# Looking through crystals that contain niobium for the formation energy we are after

The goal is a formation energy of -0.95 eV/atom, within 0.09 eV/atom. The candidates are 11 crystals that contain niobium. We compute them one by one using PBE in CP2K.

Earlier calculations already give the volume per atom for each candidate. The table shows them.

| candidate | structure | volume per atom (Å³) |
|---|---|---|
| Nb3Al2Mo3 | Pmm2 | 16.5 |
| HfTa2NbN4 | P-6m2 | 10.9 |
| HfTi2NbN4 | P2/m | 10.4 |
| Ba2NbSnO6 | P4/mmm | 15.3 |
| NbO2 | rutile | 12.1 |
| YTi2NbO8 | I-4 | 11.2 |
| Nb2AsP | Imm2 | 16.9 |
| Na4NbSbAs4 | I222 | 29.5 |
| TaNbP2 | Cm | 16.0 |
| NbAg2BiO6 | R-3 | 13.6 |
| NbAl10Mo | P312 | 15.9 |

Earlier results give us a hint for crystals that contain niobium. Those with a larger volume per atom mostly have a higher formation energy as well. We let this guide the choice. We start with Na4NbSbAs4. The result is -0.33 eV/atom. The result is too high, so the next volume per atom should be smaller. Nb2AsP has 16.9 Å³. It gives -0.85 eV/atom. A linear estimate from the last two points says the volume per atom should be about 14.5 Å³. The closest remaining candidate is Ba2NbSnO6, with 15.3 Å³. Its result is -2.45 eV/atom. Fit a line through the two latest results. It suggests a volume per atom of roughly 16.8 Å³. Among the rest, Nb3Al2Mo3 is closest with 16.5 Å³. That gives -0.22 eV/atom. Draw a straight line through the last two results. It puts the target at a volume per atom of about 16.1 Å³. Of the crystals left, TaNbP2 comes nearest, at 16.0 Å³. It gives -1.00 eV/atom. This is close enough to -0.95 eV/atom. So this crystal is the one we wanted.